# Finding the share of Lu replaced by Sc that gives Lu8Te (P-62m) a chosen volume per atom

For Lu8Te (P-62m), we search for the share of Lu replaced by Sc that brings the volume per atom to 24.33 Å³, accepting any result within 0.20 Å³. All runs use PBE in the unnamed code. Runs are available at 0, 37.5, 62.5, 87.5 and 100 % and at no other settings.

The first run, at 37.5 %, gives 27.18 Å³. Since the result is above the target and one run gives no direction, we add a run at 0 %, which yields 28.72 Å³. Because the last step moved the result away from the target, we go the other way, to 62.5 %. The result is 25.95 Å³. At 100 %, the available setting closest to the linear estimate of 99 % from the last two runs, the result is 24.40 Å³. The result is close enough to the target of 24.33 Å³, and no further runs are needed.

For reference, the runs are listed below in the order in which they were made.

```
share replaced (%)	volume per atom (Å³)
37.5	27.18
0	28.72
62.5	25.95
100	24.40
```